**The heat capacity at 300 K of elemental crystals and the search for a target value**

For a set of 11 elemental crystals, the task is to find one with a heat capacity at 300 K of 6.3 J/(K·mol of atoms), within 0.7 J/(K·mol of atoms). Candidates are calculated one by one with PET-OMAD-S in UPET. Values of volume per atom from earlier calculations are collected for all candidates in the following table.

| candidate | structure | volume per atom (Å³) |
|---|---|---|
| Ge | diamond | 22.805 |
| P | R-3m | 14.929 |
| C | diamond | 5.614 |
| In | Cmce | 28.119 |
| Y | fcc | 30.785 |
| Nb | bcc | 17.541 |
| Cr | bcc | 11.101 |
| Te | P3_121 | 31.826 |
| Re | fcc | 14.606 |
| C | P6_3/mmc | 5.640 |
| Y | hcp | 31.326 |

For elemental crystals, earlier results show that a larger volume per atom mostly goes with a higher heat capacity at 300 K, and the choice of candidates followed this trend.

For the first candidate, In, the result is 25.3 J/(K·mol of atoms).

Since the value is too high, the next candidate is C (diamond), with a smaller volume per atom of 5.614 Å³. Its result is 6.5 J/(K·mol of atoms).

This crystal meets the target within the tolerance, which ended the search after two runs.